# Which shear strain between [110] and [001] gives Si (diamond) the required band gap

We search for the shear strain between [110] and [001] that brings the band gap of Si (diamond) to 0.367 eV within 0.010 eV, using WC in FLEUR. Before these runs, r2SCAN relaxes each crystal structure. The setup permits calculations at 0, +1.12, +2.25 and +3.38 % and at no other settings.

At 0 %, the first run yields 0.488 eV.

The search opens at the extreme end of the range, and the result there is too high. That leaves settings on one side only. We run +1.12 % next and obtain 0.434 eV.

The straight line through the two latest runs hits the target at about +2.5 %. We take +2.25 %, the nearest setting, and obtain 0.367 eV.

This lies within the tolerance around the target of 0.367 eV, so the search stops after three runs.